Target lattice parameter a for NaTaO3 (Pnma): search over share of Ta replaced by Sb

The share of Ta replaced by Sb is sought at which NaTaO3 (Pnma) has a lattice parameter a of 5.4947 Å, to within 0.0030 Å. The lattice parameter a is calculated with r2SCAN using VASP 6.6.1. Calculations are available only at the following settings: 0, 25, 50, 75 and 100 %.

Run 1 is made at 75 % and gives 5.4774 Å. This is below the target, and a single run does not show which way to go, so a second run is made at 100 %. It gives 5.4611 Å. Linear estimation from the last two runs places the target near 48 %. The closest available setting, 50 %, gives 5.4959 Å. This is within the tolerance, and the search was stopped after three runs.